Selecting from crystals of space group P-6m2 that contain ruthenium by c-axis product of resistivity and mean free path

We search 10 crystals of space group P-6m2 that contain ruthenium for one with a c-axis product of resistivity and mean free path of 8.65 ×10⁻¹⁶ Ω m² to within 0.10 ×10⁻¹⁶ Ω m², running PBE calculations in VASP one candidate at a time. The table below lists the Fermi velocity for every candidate, taken from earlier calculations.

\begin{tabular}{lr}
\hline
candidate & mean Fermi velocity (×10⁵ m/s) \\
\hline
NiRu2Mo & 2.846 \\
Co3Ru & 2.805 \\
ZrRuN2 & 2.658 \\
CoRhRu2 & 3.999 \\
NiPtRu2 & 2.949 \\
NiIrRu2 & 3.698 \\
Co2NiRu & 2.547 \\
Ni2CuRu & 3.106 \\
CoRu2Mo & 3.527 \\
Co2CuRu & 3.160 \\
\hline
\end{tabular}

Earlier results give us a hint for crystals of space group P-6m2 that contain ruthenium. Those whose Fermi velocity is higher mostly have a c-axis product of resistivity and mean free path that is smaller, so we pick candidates with that in mind.

The search begins with CoRhRu2, which gives 8.09 ×10⁻¹⁶ Ω m². Since the result is below the target, we pick a crystal with a lower Fermi velocity, namely CoRu2Mo (3.527 ×10⁵ m/s). It gives 6.42 ×10⁻¹⁶ Ω m². This time the rule of thumb fails: CoRu2Mo takes us further from the target, which shows that the Fermi velocity alone does not decide the outcome. We continue. With the result below the target, the next choice is Co2CuRu, which has a lower Fermi velocity of 3.160 ×10⁵ m/s. Its result is 8.58 ×10⁻¹⁶ Ω m². That meets the target of 8.65 ×10⁻¹⁶ Ω m², and this crystal is the one we were after.